**Biaxial strain in the (100) plane as a control of the density in Mg2Zn2SeS3 (Amm2)**

The aim is the biaxial strain in the (100) plane that brings the density of Mg2Zn2SeS3 (Amm2) to 3.360 g/cm³ within 0.008 g/cm³. The calculations use PBE in VASP. Calculations are available only at -2, -1, 0, +1 and +2 %.

Starting at 0 %, we obtain 3.275 g/cm³.

The value so far is too low. Since stretching a crystal usually lowers its density, the next run used −1 %, which gave 3.315 g/cm³.

From the last two runs, a linear estimate puts the target at about −2.1 %. The closest available setting is −2 %, which gives 3.355 g/cm³.

With this, the search for 3.360 g/cm³ is complete after three runs.